Calculations with PBEsol in Quantum ESPRESSO were used to find the biaxial strain in the (001) plane giving BeSe (zinc blende) a density of 4.364 g/cm³, within 0.008 g/cm³. The set of settings was fixed in advance at -2.25, -1.5, -0.75 and 0 %, so runs could be made at these values only.

A first run at 0 % gave 4.345 g/cm³.

The next setting, -0.75 %, was chosen on the side indicated by the fact that stretching a crystal usually lowers its density, as the value so far was too low. It gave 4.384 g/cm³. Neither -0.75 % nor 0 %, adjacent among the available settings, gave a result within the tolerance, although 4.364 g/cm³ lay between their results. Interpolating linearly between the two suggested about -0.37 %. The better result came from 0 %, with 4.345 g/cm³.